For TiRuW2O8 (Pm), the question is which biaxial strain in the (001) plane yields a density of 7.97 g/cm³ within 0.01 g/cm³. Calculations with PBE, carried out in the unnamed code, provide the answer. Calculations are available only at the following settings: 0, +0.5, +1 and +1.5 %.

We begin at 0 %, where the calculation yields 8.04 g/cm³.

The current value is too high, and the physics offers a clear guide here: stretching a crystal usually lowers its density. Following this, the search turns to +1 %, where the value is 7.97 g/cm³. This meets the target of 7.97 g/cm³ within the tolerance, which concludes the search after two runs.